## Finding the biaxial strain in the (0001) plane that gives Ti3NiS6 (R-3) a chosen density

The aim here is to find the biaxial strain in the (0001) plane at which the density of Ti3NiS6 (R-3) comes to 3.922 g/cm³, within 0.007 g/cm³. Each step is an r2SCAN calculation run in VASP 6.6.1. Since calculations could be done at -0.8, 0, +0.8 and +1.6 % only, the question must be answered among these values.

The search opens with a run at 0 %, which gives 3.874 g/cm³. The value so far is too low. Since stretching a crystal usually lowers its density, the next setting to try is -0.8 %, which gives 3.921 g/cm³. This lies within the tolerance, so 3.922 g/cm³ counts as reached after two runs in total.